The search determines the pressure at which the lattice parameter c of Fe4Co3Rh (P4/mmm) reaches 5.7429 Å to within 0.0040 Å, using MACE-MPA-0 calculations in MACE 0.3.16. The computed data cover only the settings 0, 3, 6 and 9 GPa.

The first run, at 0 GPa, gives 5.8161 Å.

It is known that pressure usually shortens the lattice parameters. As the value obtained so far is too high, 3 GPa is chosen next and yields 5.7906 Å.

By a straight line through the two latest runs, the target lies at about 8.6 GPa, so 9 GPa is next, giving 5.7440 Å.

As this lies within the tolerance, no further runs are needed. The search took three runs.